# Target density for Mg2GeSnO6 (Cc): scan of biaxial strain in the (100) plane

The density of Mg2GeSnO6 (Cc) is to reach 4.336 g/cm³ within 0.004 g/cm³. The biaxial strain in the (100) plane needed is found by calculations with r2SCAN in VASP 6.6.1. Only the settings 0, +0.5, +1 and +1.5 % are available for runs.

At 0 % the value is 4.394 g/cm³. As stretching a crystal usually lowers its density, a value that is too high points to +0.5 %. That run gives 4.365 g/cm³.

A straight line through the last two results points to about +1.00 %. The nearest setting, +1 %, gives 4.335 g/cm³. The search is complete after three runs, as this result lies within tolerance.

The table lists every run in the order performed.

\begin{tabular}{lr}
\hline
strain (\%) & density (g/cm³) \\
\hline
0 & 4.394 \\
0.5 & 4.365 \\
1 & 4.335 \\
\hline
\end{tabular}